## Films with (110) faces: which one has the wanted surface energy

The target is a surface energy of 2.01 J/m², with a tolerance of 0.04 J/m². There are 13 films with (110) faces to choose from. Each surface energy comes from a rigid-ion Morse calculation in LAMMPS 22 Jul 2025. For reference, the table gives the mean nearest-neighbour distance of all candidates. The numbers are from earlier calculations.

| candidate | crystal structure | film | mean nearest-neighbour distance (Å) |
|---|---|---|---|
| BaSrO2(110) | P4/mmm | 10.7 Å | 2.62 |
| TiSnO4(110) | I4_1md | 4.7 Å | 1.87 |
| BaO(110) | rock salt | 6.0 Å | 2.72 |
| SnO2(110) | Pbcn | 3.7 Å | 1.96 |
| Mg3Zn2O5(110) | I4/mmm | 6.4 Å | 2.09 |
| SrO(110) | rock salt | 5.4 Å | 2.53 |
| NiO(110) | rock salt | 7.4 Å | 2.04 |
| ZrSiO4(110) | I4_1/amd | 4.6 Å | 1.70 |
| MnNiO2(110) | P4/mmm | 4.4 Å | 2.10 |
| TiO2(110) | I4_1/amd | 5.4 Å | 1.79 |
| GeSnO4(110) | I4_1md | 4.6 Å | 1.81 |
| CaO(110) | rock salt | 5.1 Å | 2.35 |
| MgO(110) | rock salt | 7.5 Å | 2.06 |

Among films with (110) faces, a larger mean nearest-neighbour distance usually goes with a lower surface energy. The search uses this to pick the next candidate. The search starts with BaSrO2(110). The result is 0.53 J/m². This lies below the target. Next is ZrSiO4(110), whose mean nearest-neighbour distance is smaller, at 1.70 Å. Its result is 2.25 J/m². The last two results, joined by a straight line, suggest a mean nearest-neighbour distance of about 1.83 Å. GeSnO4(110) is nearest among those left, at 1.81 Å. It gives 1.96 J/m². A linear estimate from the last two results points to a mean nearest-neighbour distance near 1.79 Å. The closest remaining candidate is TiO2(110) (1.79 Å). Its result is 1.98 J/m². This crystal meets the target. No further candidates were checked.